The aim here is to find the biaxial strain in the (0001) plane at which Al4Sb3As (R3m) has a density of 3.964 g/cm³, to within 0.009 g/cm³. The runs were done with PET-OMat-S+D3(BJ) in UPET. Bear in mind that we can only look at 0, +1, +2 and +3 %, since those are the settings for which runs can be done here.

Starting from +2 %, the first result is 4.021 g/cm³. The value so far is too high. Since stretching a crystal usually lowers its density, the next setting to try is +3 %, which gives 3.964 g/cm³. That meets the target within the tolerance, which ends the search after two runs.